## Selecting a crystal from crystals that contain tin by its Young's modulus

This section asks which of 12 crystals that contain tin reaches a Young's modulus of 257 GPa, to within 9 GPa. Candidates are calculated one by one with SevenNet-0 in SevenNet. Earlier calculations give the mean nearest-neighbour distance of every candidate. These values are collected in the table below.

| candidate | structure | mean nearest-neighbour distance (Å) |
|---|---|---|
| NiAu2Sn3 | R-3c | 2.7302 |
| TiSnPb2O6 | Fm-3m | 2.1632 |
| Ge3Sn5 | P-43m | 2.7283 |
| SiGe2SnO8 | P-1 | 1.8623 |
| Sc9In2SnB3 | P-3m1 | 2.5311 |
| CuPdSn2 | Pnnm | 2.6951 |
| Si5Sn3 | R3m | 2.4492 |
| MoSn3TeS7 | R3m | 2.5380 |
| Si3Ge2SnN8 | C2 | 1.7821 |
| Mg2SiSnN4 | Pc | 1.8844 |
| La4InGe4Sn | P4/m | 2.8976 |
| CdCoSn2O6 | R3 | 2.0909 |

For crystals that contain tin, earlier results link mean nearest-neighbour distance and Young's modulus. Those with a larger mean nearest-neighbour distance mostly have a lower Young's modulus. This relation guides the choice.

The first candidate, Ge3Sn5, gives 32 GPa. A result that is too low calls for a smaller mean nearest-neighbour distance. The candidate SiGe2SnO8 has 1.8623 Å. It yields 299 GPa. A straight line through the last two points indicates a mean nearest-neighbour distance of about 1.9985 Å, and CdCoSn2O6, whose mean nearest-neighbour distance of 2.0909 Å is the nearest among the rest, returns 108 GPa. A straight line through the last two results puts the target at a mean nearest-neighbour distance of about 1.9126 Å. Of the crystals left, Mg2SiSnN4 comes nearest (1.8844 Å) and gives 187 GPa. The four runs did not yield a crystal that meets the target of 257 GPa. On the basis of the results and the search rule, such a crystal would have a mean nearest-neighbour distance between 1.8623 Å and 1.8844 Å. There is no remaining candidate in that range. The closest value obtained was 299 GPa, for SiGe2SnO8.